The aim is a mean nearest-neighbour distance of 2.5473 Å (tolerance 0.0007 Å) for TaCo3 (Cu3Au type), to be reached by varying the pressure. Calculations use r2SCAN in GPAW. Runs can be carried out only at 0, 1.5, 3 and 4.5 GPa, with no intermediate settings.

The search begins at 0 GPa, with a result of 2.5519 Å. 1.5 GPa is chosen next because the value is too high and pressure usually brings the atoms closer together. This run gives 2.5472 Å. The search is complete after two runs, since this value matches the target within the tolerance. Linear interpolation places exactly 2.5473 Å at roughly 1.47 GPa.